Screening films that contain iron by density of states near the Fermi level

The question is which of these 9 films that contain iron has a density of states near the Fermi level of 1.10 states/eV per atom, within 0.01 states/eV per atom. The density of states near the Fermi level is calculated with PBE in VASP, one candidate at a time.

For each candidate, the mean nearest-neighbour distance from earlier calculations is as follows.

```
candidate      crystal structure    film  mean nearest-neighbour distance (Å)
FeNiPt(100)                 Imm2   5.4 Å                                 2.50
Fe4Ni(100)                  C2/m  11.6 Å                                 2.42
AlFe(110)              CsCl type   6.1 Å                                 2.48
FeCoNi2(110)                Pmm2   8.1 Å                                 2.44
FeCoNi(11-20)               P3m1  10.0 Å                                 2.39
FeNiPt2(110)              P4/mmm   5.8 Å                                 2.63
Fe2Ni(0001)                P-3m1  12.3 Å                                 2.41
Fe2Ni3(110)               I4/mmm   7.1 Å                                 2.46
Fe2NiPt3(001)               P2/m   6.6 Å                                 2.63
```

Among films that contain iron, a larger mean nearest-neighbour distance has mostly gone with a higher density of states near the Fermi level in earlier results, so the next candidate is chosen accordingly. First up is FeNiPt2(110). Its density of states near the Fermi level comes out at 1.38 states/eV per atom. To bring the value down, the next candidate has a smaller mean nearest-neighbour distance: FeCoNi2(110) (2.44 Å). The result is 1.10 states/eV per atom. That is within the tolerance, so this crystal is the one being looked for.